Among 12 films that contain barium, we look for one with a band gap of 3.648 eV, to within 0.100 eV. Candidates are calculated one after another with PBEsol in VASP 6.6.1. Earlier calculations give the mean nearest-neighbour distance of each candidate:

```
candidate,crystal structure,film,mean nearest-neighbour distance (Å)
BaSrS2(110),–,"8 Å, Ba at the surface",2.9413
BaNi2As2(100),I4/mmm,6.1 Å,2.4900
BaSn3(0001),P6_3/mmc,5.4 Å,3.1927
BaO2(001),I4/mmm,3.4 Å,1.9330
BaCd2Sb2(10-11),P-3m1,7.3 Å,2.9200
BaIn4(100),–,"7 Å, In at the surface",3.1121
BaGaAg2(11-20),R-3m,4.6 Å,2.8040
BaSnS2(010),P2_1/c,12.0 Å,2.6838
BaTeO3(001),P2_1/m,13.5 Å,2.0541
BaCeO3(001),Pnma,12.4 Å,2.2744
BaIr2B2(101),I4/mmm,7.4 Å,2.2282
BaSrHfTiO6(100),I-4,5.7 Å,2.0148
```

The choice of candidate rests on a trend from earlier results for films that contain barium. Those with a larger mean nearest-neighbour distance mostly show a smaller band gap.

Starting with BaCeO3(001), the band gap comes out as 2.083 eV.

Too low, so we move to a smaller mean nearest-neighbour distance. For BaSrHfTiO6(100), with 2.0148 Å, the result is 3.589 eV.

This crystal is the one sought, and the search ends.